At what biaxial strain in the (001) plane does SrLi2Nb2O7 (Cmcm) attain a strain normal to the plane of -0.8 %, to within 0.1 %? Calculations with PBE in Quantum ESPRESSO are used to answer this. Calculations are available only at the following settings: -1.5, -0.75, +0.75 and +1.5 %.

The search begins at +1.5 %, where the result is -1.0 %. The result up to this point is too low. Given that a crystal that is stretched in a plane usually gets thinner across it, the setting +0.75 % is examined next. It gives -0.5 %. The search ends without a setting that satisfies the tolerance. Between the neighbouring settings +0.75 % and +1.5 % the result passes the target of -0.8 %, but neither is close enough. The best available is +1.5 %, at -1.0 %. Linear interpolation places the target at about +1.20 %.